We searched 12 films that contain zinc for one with an ionisation energy of 7.656 eV, within 0.100 eV, calculating the ionisation energy of each candidate in turn with PBE in VASP 6.6.1. Before the search began, we collected the band gap of each candidate from earlier calculations, as shown in the table.

```
candidate             crystal structure                     film  band gap (eV)
Zn3CdO4(11-20)                     P3m1                    8.4 Å          0.956
Zn6Cd2SeS7(11-20)                     –   8 Å, Se at the surface          2.241
CaZn2Sb2(10-11)                   P-3m1                   10.4 Å          0.426
Zn5TeSeS3(100)                     Imm2                    4.0 Å          1.809
MgZn2O3(010)                     Cmc2_1                   17.0 Å          1.600
SrZnCdP2(0001)                        –  15 Å, Zn at the surface          0.480
ZnCl2(110)                        I-42d                    6.2 Å          3.888
Zn5TeS4(100)                      I-4m2                    6.0 Å          1.340
MgZnF4(100)                        Cmmm                   13.4 Å          4.282
Ca4ZnO5(110)                       I4/m                   10.6 Å          2.247
Mg2Zn3SnSe3S3(10-10)               P31m                   18.1 Å          1.321
ScZnInO4(11-20)                     R3m                    6.9 Å          1.722
```

We used a trend seen in earlier results for films that contain zinc: a larger band gap mostly went with a higher ionisation energy.

The first candidate was Ca4ZnO5(110), whose ionisation energy came out at 3.629 eV. That was too low, so a crystal with a larger band gap came next: MgZnF4(100), whose band gap was 4.282 eV. It gave 8.983 eV. A straight line through the last two results put the target at a band gap of about 3.778 eV. Of the candidates left, ZnCl2(110) came nearest, at 3.888 eV, and it gave 7.637 eV. This crystal met the requirement, and no further candidates were checked.